**Tuning the lattice parameter b of MoSnS4 (Imma) by pressure**

At which pressure does the lattice parameter b of MoSnS4 (Imma) come to 7.5324 Å, within 0.0100 Å? Calculations with WC in SIESTA answer this. Runs are available only at the following settings: 0, 0.5, 1 and 1.5 GPa.

At 0 GPa, the starting point, the result is 7.6787 Å. The value so far is too high. Since pressure usually shortens the lattice parameters, the next setting to try is 1 GPa, and it gives 7.5540 Å.

The direction was right, but the step was too small. At 1.5 GPa, further along, the result is 7.5009 Å. Here the search runs out of settings. The result for 1 GPa and the result for 1.5 GPa sit on either side of 7.5324 Å, but neither is within the tolerance. Of the two, 1 GPa comes closest with 7.5540 Å. Joining the two results with a straight line reaches 7.5324 Å near 1.20 GPa.

For reference, here are all the runs described above, in the order they were carried out.

| pressure (GPa) | b (Å) |
|---|---|
| 0 | 7.6787 |
| 1 | 7.5540 |
| 1.5 | 7.5009 |